We search 10 crystals that contain lithium for a density of states near the Fermi level of 0.369 states/eV per atom, allowing a deviation of 0.009 states/eV per atom. The calculations, one candidate at a time, use AM05 in Quantum ESPRESSO.

For each candidate we already know the mean atomic mass, as listed below.

| candidate | structure | mean atomic mass (u) |
|---|---|---|
| Li2AlPd | F-43m | 37 |
| LiAg | CsCl type | 57 |
| Li3Si | Cu3Au type | 12 |
| LiInSe | P4/mmm | 67 |
| LiInO | P4/mmm | 46 |
| Li2MnCoP2 | P-4m2 | 32 |
| Li2AlPt | F-43m | 59 |
| Li2HfCoP2 | P-4m2 | 52 |
| LiPt | CsCl type | 101 |
| Li2InSn | Heusler | 62 |

Earlier results for crystals that contain lithium show that those with a higher mean atomic mass mostly have a lower density of states near the Fermi level, and we use this to guide the choice of candidates.

The calculation for LiAg, our first candidate, yields 0.295 states/eV per atom.

The result lies below the target. Following the rule of thumb, we pick a crystal whose mean atomic mass is lower, namely Li2AlPd (37 u), and obtain 0.365 states/eV per atom.

With this result the search is over, because this crystal is the one being sought.